Among 9 crystals that contain cadmium, one with a maximum zone-centre phonon frequency without LO shift of 111.61 cm⁻¹ to within 20.00 cm⁻¹ is sought. Candidates are calculated one after another, using PBEsol in the unnamed code. The following table lists the mean atomic mass, already known, for each candidate.

\begin{tabular}{lrr}
\hline
candidate & structure & mean atomic mass (u) \\
\hline
Zn2CdSe3 & Imm2 & 80 \\
Mg3CdTe4 & P-43m & 87 \\
TiCdCu2S4 & I-42m & 52 \\
MgCdSi2P4 & I-4 & 40 \\
Zn2CdWO6 & Imm2 & 52 \\
CdSn4Te5 & I4 & 123 \\
Be4CdSe2S3 & R3m & 40 \\
ZnCdTe2 & P-4m2 & 108 \\
Zn2CdSeS2 & Cmc2\_1 & 64 \\
\hline
\end{tabular}

Within crystals that contain cadmium, earlier results associate a higher mean atomic mass mostly with a lower maximum zone-centre phonon frequency without LO shift, which guides the choice. The first candidate is TiCdCu2S4, with a calculated maximum zone-centre phonon frequency without LO shift of 412.93 cm⁻¹. As the result lies above the target, Mg3CdTe4 is chosen next for its higher mean atomic mass of 87 u. It yields 266.35 cm⁻¹. With the value too high, the next choice is ZnCdTe2, whose mean atomic mass of 108 u is higher. The calculation gives 171.42 cm⁻¹. A linear estimate from the last two results puts the target near a mean atomic mass of 121 u. The nearest remaining candidate is CdSn4Te5 (123 u), which yields 110.74 cm⁻¹. With this result the target of 111.61 cm⁻¹ is met within the tolerance, and the search among the crystals ends here.